The objective was a density of 14.06 g/cm³ (tolerance 0.01 g/cm³) for HfN (rock salt), adjusted through the pressure. Runs were done in ABINIT 10.8.3 with PBEsol. No runs could be made outside the settings 0, 1.5, 3 and 6 GPa.

The first run, at 3 GPa, gave 14.20 g/cm³. Because pressure raises the density, and because the value so far was too high, the search continued with 1.5 GPa. This run gave 14.13 g/cm³. A linear estimate from the last two results put the target at about 0.0 GPa. The run was made at 0 GPa, the closest setting, and gave 14.06 g/cm³. That value lay within the tolerance, and the search was closed.